Target: formation energy of -0.22 eV/atom (tolerance 0.04 eV/atom). Candidates: 8 crystals of space group P31m that contain carbon. Method: LDA, SIESTA 5.4.2, one candidate per run.

Values of the mean nearest-neighbour distance, known from earlier calculations, are:

```
candidate	mean nearest-neighbour distance (Å)
Ti5SiC6	1.9921
Nb5SiC6	2.0236
Si6Ge5C	2.1760
GePb6C5	2.3219
GeSn6C5	2.2159
Ta5SiC6	2.0200
SiSn5C6	2.0474
Si6GeC5	1.9298
```

The choice of the next candidate follows a trend seen in earlier results for crystals of space group P31m that contain carbon: a larger mean nearest-neighbour distance mostly comes with a higher formation energy.

The search starts with Ti5SiC6, which gives -0.45 eV/atom.

Too low. Next candidate with a larger mean nearest-neighbour distance: SiSn5C6 (2.0474 Å), result 0.68 eV/atom.

Linear estimate from the last two results: mean nearest-neighbour distance ≈ 2.0034 Å. Nearest remaining candidate: Ta5SiC6 (2.0200 Å), result -0.29 eV/atom.

Fitting a straight line to the last two points gives a mean nearest-neighbour distance of about 2.0220 Å. Nb5SiC6, at 2.0236 Å, is the nearest match left. It yields -0.24 eV/atom.

This crystal fits the search, which ends after four runs.